The question considered here is at which share of Al replaced by Ga the linear thermal expansion coefficient at 300 K of AlN (wurtzite) reaches 3.08 ×10⁻⁶/K, to within 0.04 ×10⁻⁶/K. It is answered by calculations with PBEsol in VASP 6.6.1. Calculations can be performed only at the following settings: 0, 25, 50, 75 and 100 %.

At 0 %, the starting point, the result is 2.93 ×10⁻⁶/K. The search began at a setting at the edge of the range, where the value proved too low. This leaves settings on a single side, of which 50 % comes next. Its result is 3.28 ×10⁻⁶/K. Drawing a straight line through the two most recent results, one expects the target at roughly 21 %. At 25 %, the nearest setting to this, the value is 3.09 ×10⁻⁶/K. The deviation from the target is within the tolerance, and the search ends here.